This part of the report searches 11 crystals of space group P6_3/mmc for one with a maximum zone-centre phonon frequency without LO shift of 122.18 cm⁻¹, within 10.00 cm⁻¹, and the maximum zone-centre phonon frequency without LO shift of each candidate is calculated in turn with WC in SIESTA.

From earlier calculations, the volume per atom is available for every candidate, as shown in the following table.

| candidate | volume per atom (Å³) |
|---|---|
| NaAgAs | 19.15 |
| InAu2 | 18.66 |
| In | 25.82 |
| InTlS2 | 23.66 |
| NaCuAs | 20.11 |
| NaLiS2 | 19.46 |
| LuMg2 | 24.55 |
| BaInBi | 36.67 |
| NaAuAs | 22.35 |
| MgHfSi | 17.55 |
| Al | 16.42 |

For crystals of space group P6_3/mmc, earlier results indicate that a larger volume per atom usually goes together with a lower maximum zone-centre phonon frequency without LO shift. This helped in deciding which candidate to try.

Starting with NaAuAs, the maximum zone-centre phonon frequency without LO shift comes out as 203.90 cm⁻¹.

Because the last result is too high, In was taken next, as its volume per atom of 25.82 Å³ is larger, and the calculation gives 117.79 cm⁻¹.

This is close enough to the target of 122.18 cm⁻¹, so this crystal is the one that was sought, found after two runs.